Calculations with PBEsol, performed in GPAW 26.7.0, are used to locate the biaxial strain in the (0001) plane at which FeCoSi4 (R-3m) has a mean nearest-neighbour distance of 2.3027 Å, within 0.0010 Å. Within this study, a crystal can be computed at -2.4, -1.2, 0, +1.2 and +2.4 % only.

The first run, at +2.4 %, gives 2.3153 Å. It is well established that stretching a crystal usually moves its atoms apart. As the current result was too high, the setting 0 % was the sensible next choice, and it returned 2.3125 Å.

The change was in the right sense but too small, and the search proceeds further, to −1.2 %, where the result is 2.3027 Å. With this result inside the tolerance, the search is complete after three runs.